### Finding the shear strain between [001] and [010] that gives AlGaIn4P6 (Cm) a target band gap

The aim of this search is to find the shear strain between [001] and [010] at which the band gap of AlGaIn4P6 (Cm) reaches 0.939 eV, within 0.004 eV. The question is answered with PBEsol calculations in the unnamed plane-wave code. For this question, the available settings are 0, +1.12, +2.25 and +3.38 %. Runs at any setting in between cannot be made.

The initial run is made at 0 % and gives 0.963 eV. The search began at one of the two extreme settings, and the value obtained there was too high. This leaves only the settings on a single side as options, and +1.12 % was run next. It gave 0.937 eV. This is within the tolerance, and the search ends here after two runs. Between the runs, an interpolation places the exact value of 0.939 eV at about +1.03 %.